Which of 10 crystals of two elements comes to a maximum atomic spin moment of 0.5 μB, give or take 0.1 μB? To find out, PBE calculations in VASP are run for one candidate at a time. The crystal structures used here had been relaxed beforehand with PBEsol.

For each candidate the density of states near the Fermi level is already known from earlier calculations, and these values are collected in the following table.

| candidate | structure | DOS within 0.2 eV of the Fermi level (states/eV per atom) |
|---|---|---|
| VO2 | I4_1/amd | 0.63 |
| CoCu | Pmm2 | 1.07 |
| CoCu2 | C2/m | 0.81 |
| Co7Ir | P-6m2 | 0.99 |
| Co3Ru | P6_3/mmc | 1.32 |
| CuRu3 | Cu3Au type | 1.40 |
| Fe7Co | Cmmm | 0.86 |
| Mn3Zn | I4/mmm | 0.89 |
| MnZn | CsCl type | 0.49 |
| Co2Ag | I4/mcm | 0.91 |

The choice is guided by earlier results for crystals of two elements, in which the maximum atomic spin moment mostly falls as the density of states near the Fermi level rises.

The first candidate is CoCu2, with a calculated maximum atomic spin moment of 1.5 μB. To bring the result down, a crystal with a higher density of states near the Fermi level is needed, and Co3Ru, with a density of states near the Fermi level of 1.32 states/eV per atom, gives 0.9 μB. The value is too high, which points to a higher density of states near the Fermi level. The next choice, CuRu3 at 1.40 states/eV per atom, yields 0.5 μB. This result lies within the tolerance, and the crystal is the one sought.